### Finding the biaxial strain in the (100) plane that gives Si3Ge5Sn2 (Cm) a chosen mean nearest-neighbour distance

For Si3Ge5Sn2 (Cm), we search for the biaxial strain in the (100) plane that brings the mean nearest-neighbour distance to 2.4385 Å, accepting any result within 0.0020 Å. All runs use PBEsol in GPAW. Runs are available at -1.2, 0, +1.2 and +2.4 % and at no other settings.

The search opens with a run at 0 %, which gives 2.4525 Å.

The value obtained so far is too high. Since stretching a crystal usually moves its atoms apart, the next run uses -1.2 %, which gives 2.4386 Å. The result is close enough to the target of 2.4385 Å, and no further runs are needed.